# Target density of Na2ZnBr4 (Pnma) via control of biaxial strain in the (001) plane

The question is at which biaxial strain in the (001) plane the density of Na2ZnBr4 (Pnma) equals 3.57 g/cm³, to within 0.01 g/cm³. It is answered by PBEsol calculations carried out in GPAW 26.7.0. Runs are available only at the following settings: -2.25, -1.5, -0.75 and 0 %.

First run: setting 0 %, result 3.47 g/cm³. Because stretching a crystal usually lowers its density, and the value obtained so far is too low, the search moves to -1.5 %. This run gives 3.54 g/cm³.

From a linear estimate the target lies at about -2.14 %. At -2.25 %, the nearest available setting, the value is 3.57 g/cm³. This is within the tolerance, and the search ends.

Summary of all runs, in the order carried out:

| strain (%) | density (g/cm³) |
|---|---|
| 0 | 3.47 |
| -1.5 | 3.54 |
| -2.25 | 3.57 |